For Cd8SeS7 (P3m1) I wanted the strain along [1-100] under uniaxial stress at which the band gap reaches 0.79 eV, within 0.01 eV. I searched for it with PBE+D3 calculations in VASP. The structures used here had already been relaxed with LDA. Runs can be done at 0, +1.5, +3 and +4.5 % and at no other setting.

The first run, at 0 %, gave 0.88 eV. The first run, made at the limit of the available settings, produced a value that was too high. All remaining candidates therefore lay on one side of it, and of these I took +1.5 %, which gave 0.83 eV. The last two runs put the target at about +2.7 % on a straight line. At +3 %, the nearest available setting, I got 0.78 eV. Since this lies within the tolerance, no further runs were needed. The search took three runs in total.

For reference, here are all of these runs in the order they were carried out.

| strain (%) | band gap (eV) |
|---|---|
| 0 | 0.88 |
| 1.5 | 0.83 |
| 3 | 0.78 |